Using the unnamed code with r2SCAN, I determine which of 15 crystals that contain niobium has a transverse speed of sound of 3.750 km/s, to within 0.090 km/s, by calculating one candidate after another.

Known values of the mean nearest-neighbour distance, from earlier calculations, for each candidate:

| candidate | structure | mean nearest-neighbour distance (Å) |
|---|---|---|
| TaNb3N4 | P-6m2 | 2.206 |
| Ta3NbC4 | Cmmm | 2.225 |
| Nb2W3 | R-3m | 2.760 |
| Nb3Bi | Pm-3n | 2.756 |
| Ta4NbC5 | P-6m2 | 2.265 |
| LaNbO4 | C2/c | 1.973 |
| TaNb2VC4 | I-4m2 | 2.182 |
| TaNb | P4/mmm | 2.860 |
| Nb2W2C3 | I4/mmm | 2.135 |
| Ti2NbPt | Heusler | 2.742 |
| Nb5VCoRh | Pmm2 | 2.571 |
| NbRe2 | CdI2 type | 2.722 |
| NbSi2 | P6_422 | 2.576 |
| TaNbP2O10 | P4mm | 1.601 |
| Hf2Nb2C3 | I4/mmm | 2.215 |

Among crystals that contain niobium, a larger mean nearest-neighbour distance has mostly gone with a lower transverse speed of sound in earlier results. I let this guide my choice. For the first candidate, LaNbO4, the result is 2.570 km/s. The last value is too low. I continue with TaNbP2O10, whose mean nearest-neighbour distance of 1.601 Å is smaller, and get 3.735 km/s. With this crystal the target is met, and I end the search after two runs.